A worked search through crystals of space group P-62m for a given elastic constant C11

The task is to find which of 12 crystals of space group P-62m has an elastic constant C11 of 166.96 GPa, within 5.00 GPa. For this, the elastic constant C11 of one candidate after another is calculated with MACE-MPA-0, using MACE. Earlier calculations have provided the mean nearest-neighbour distance of all candidates. They are collected in the following table.

```
candidate    mean nearest-neighbour distance (Å)
Al2Pd                                       2.61
Ni6SiGe2                                    2.37
ScPdSi                                      2.63
Cu2Si                                       2.50
TiNiGe                                      2.47
Pt6SiGe2                                    2.50
Zr6InCoSb                                   2.82
Zr3Al3Cu2Pd                                 2.64
Ta2WN3                                      2.04
Pd6SiGe2                                    2.52
Ti3Ni3Si2Ge                                 2.43
Mn3Co3Sb2As                                 2.46
```

Earlier results for crystals of space group P-62m show that those with a larger mean nearest-neighbour distance mostly have a lower elastic constant C11. This is used to guide the choice of the next candidate. The calculation is first made for Pd6SiGe2, giving 231.64 GPa. This result is too high, so a crystal with a larger mean nearest-neighbour distance is chosen next: Zr3Al3Cu2Pd, whose mean nearest-neighbour distance is 2.64 Å. It gives 170.66 GPa. This result lies within the tolerance, and the search among the crystals is stopped here after two runs.